Tuning the band gap of CO2 (rutile) by pressure

At which pressure does the band gap of CO2 (rutile) come to 7.57 eV, to within 0.04 eV? This question is addressed through AK13 calculations carried out in VASP 6.6.1. Before the present calculations, HSE06+D3 had been used to relax the crystal structures. Calculations can be carried out only at the following settings: 0, 2, 4 and 6 GPa.

The initial run was made at 4 GPa and produced 7.79 eV. To determine the direction of change, given that the value is too high, a second run was made at 0 GPa. It produced 8.42 eV. On a straight-line estimate through the last two results, the target lies at about 5.4 GPa. The next run was therefore made at 6 GPa, the nearest possible setting, and gave 7.58 eV. The result is within the tolerance, so no further runs are required.